For SiSnC2 (P3m1), the biaxial strain in the (0001) plane is varied until the density equals 5.286 g/cm³ within 0.020 g/cm³. Each run uses PBE in GPAW. Runs are possible only at the following settings: -2.4, -1.2, 0, +1.2 and +2.4 %.

Starting point: +1.2 %, with a result of 5.194 g/cm³. 0 % is chosen next because the value so far is too low and stretching a crystal usually lowers its density. It gives 5.298 g/cm³. The result matches 5.286 g/cm³ within the tolerance. The search ends here.